At which biaxial strain in the (0001) plane does the volume per atom of TiB2 (P6/mmm) come to 8.619 Å³, within 0.020 Å³? Calculations with PBEsol in the unnamed plane-wave code are used to answer this. The available settings were limited to -1, 0, +1 and +2 %.

At 0 %, the first run yields 8.371 Å³. So far the result is too low, and because stretching a crystal usually gives it more volume, the search moves to +1 %. There the calculation gives 8.499 Å³. The last two runs, joined by a straight line, point to about +1.9 %. The run is made at +2 %, the nearest available setting, with a result of 8.630 Å³. With this value inside the tolerance, the search stops after three runs.

The table that follows gives every run in the sequence in which it was carried out.

<table>
<tr><th>strain (%)</th><th>volume per atom (Å³)</th></tr>
<tr><td>0</td><td>8.371</td></tr>
<tr><td>1</td><td>8.499</td></tr>
<tr><td>2</td><td>8.630</td></tr>
</table>